**Picking a crystal by bulk modulus among crystals that contain cadmium**

Among 9 crystals that contain cadmium, I looked for one with a bulk modulus of 55 GPa, give or take 4 GPa. Each candidate was calculated separately with PBE in the unnamed code. For each candidate, the formation energy is already available from earlier calculations:

| candidate | structure | formation energy (eV/atom) |
|---|---|---|
| Mg2Zn3CdO6 | P31m | -1.748 |
| AlInCdO4 | R3m | -1.849 |
| Li2CdPt | F-43m | -0.462 |
| CdPbSe2 | R-3m | -0.523 |
| CdSn2Te2Se | P3m1 | -0.328 |
| Cd3Te2Se | P3m1 | -0.503 |
| Cd2As2O7 | C2/m | -1.224 |
| ZnCdGeO4 | Pmma | -1.337 |
| ZnCd3O4 | Pm-3m | -1.007 |

Earlier results for crystals that contain cadmium show that a higher formation energy mostly goes with a lower bulk modulus, so that's a useful guide for picking the next candidate. Starting with AlInCdO4, the calculated bulk modulus is 147 GPa. That's above the target. Next is CdPbSe2, whose formation energy is higher at -0.523 eV/atom, and it gives 53 GPa. This crystal fits 55 GPa, which means the search is over after two runs.